Which of 8 crystals of space group C2/m that contain oxygen has a formation energy of −0.3887 eV/atom, within 0.0600 eV/atom? The formation energy is calculated for one candidate at a time with PBE+D4 in CP2K 2026.2.

Previously calculated mean nearest-neighbour distance for each candidate:

| candidate | mean nearest-neighbour distance (Å) |
|---|---|
| Li2CO3 | 1.55 |
| CuPH2O2 | 1.57 |
| In3Cu5O4 | 2.00 |
| Na2CO3 | 1.67 |
| In3Au5O4 | 2.15 |
| AgPH2O2 | 1.61 |
| NaLiCO3 | 1.59 |
| LiPH2O2 | 1.54 |

Among crystals of space group C2/m that contain oxygen, a larger mean nearest-neighbour distance mostly goes with a higher formation energy, according to earlier results. The search uses this. For LiPH2O2, the first candidate, the formation energy comes out as −1.3859 eV/atom. To bring the value up, In3Cu5O4 is taken next, with a larger mean nearest-neighbour distance of 2.00 Å. It gives −0.3756 eV/atom. This crystal meets the criterion, so no further candidates are checked.